Calculations with LDA in VASP 6.6.1 were used to find the biaxial strain in the (0001) plane that brings the Fermi velocity of ZrMoN2 (P-6m2) to 2.39 ×10⁵ m/s within 0.01 ×10⁵ m/s. The computed settings are restricted to 0, +1, +2 and +3 %.

At 0 %, the first calculation yields 2.49 ×10⁵ m/s. A value that is too high at the very end of the range leaves only the settings on one side to be tried, and the search accordingly moved to +1 %, where the result was 2.40 ×10⁵ m/s. The deviation from the target of 2.39 ×10⁵ m/s is within the tolerance, and the search ends after two runs.